Among 14 crystals of space group R-3, one is sought whose Debye temperature lies within 10.00 K of 370.84 K. Candidates are calculated one after the other, using PBEsol in VASP.

Earlier calculations provide these values of the volume per atom:

```
candidate,volume per atom (Å³)
SnSiO3,13.5
MgHfB2O6,9.7
YAlO3,11.2
Li2TaAsO6,9.6
Al2O3,9.0
MnZnC2O6,9.7
AlGaF6,11.3
ZrCdO3,13.2
Li2TaSbO6,10.5
SrCaC2O6,13.2
Hf3GeO8,10.6
La2O3,18.4
KSbO3,15.5
MgGeO3,9.8
```

Earlier data on crystals of space group R-3 link the volume per atom to the Debye temperature. A larger volume per atom there mostly means a lower Debye temperature. This directs the search.

Starting with MgHfB2O6 gives 600.80 K. This is too high. A crystal with a larger volume per atom is next: SnSiO3, with 13.5 Å³. It gives 395.86 K. The result is above the target. The next candidate should have a larger volume per atom. KSbO3, at 15.5 Å³, gives 368.19 K. That is close enough to 370.84 K. This crystal is the one looked for.